**A screen of crystals that contain tantalum for a chosen band gap**

We sought, among 12 crystals that contain tantalum, one with a band gap of 5.557 eV, within 0.200 eV. The band gap was calculated for one candidate at a time, using G0W0@PBEsol in VASP. Each structure had been relaxed with PBEsol before the present calculations.

Known values of the mean atomic mass for all candidates are given in the following table.

```
candidate,mean atomic mass (u)
TaMo (CsCl type),138
Ta2ZnO6 (C2/m),58
TaCu3S4 (P-43m),62
LaTaN2O (Fmmm),73
YTaO4 (P2/c),56
Li4YTaO6 (C2),33
Ba2TaAlO6 (Fm-3m),58
YTaO4 (I-4m2),56
Y2TaNbO8 (P1),48
Sc2TaNbO8 (P2),41
LaTaO4 (I-4m2),64
NaLiTa2O6 (R3),49
```

In earlier results for crystals that contain tantalum, those with a higher mean atomic mass were mostly found to have a smaller band gap, and the candidates were selected accordingly.

Starting with LaTaO4, we obtain a band gap of 3.833 eV. With the value below the target, we turned to Sc2TaNbO8, whose mean atomic mass is lower at 41 u, giving 5.535 eV. Since its value matches the target of 5.557 eV within the tolerance, this crystal is the one that was looked for.